The question here is at which biaxial strain in the (0001) plane the volume per atom of Ti2O (CdI2 type) reaches 12.22 Å³, within 0.01 Å³. We answer it with PET-MAD-S 1.6 calculations in UPET 0.3.1. The available settings are limited to 0, +0.5, +1 and +1.5 %.

The first run, at 0 %, gives 12.15 Å³. Our current value is too low, and stretching a crystal usually gives it more volume. The search therefore moves to +0.5 %, which gives 12.22 Å³. This lies within the tolerance around the target of 12.22 Å³, and the search stops after two runs.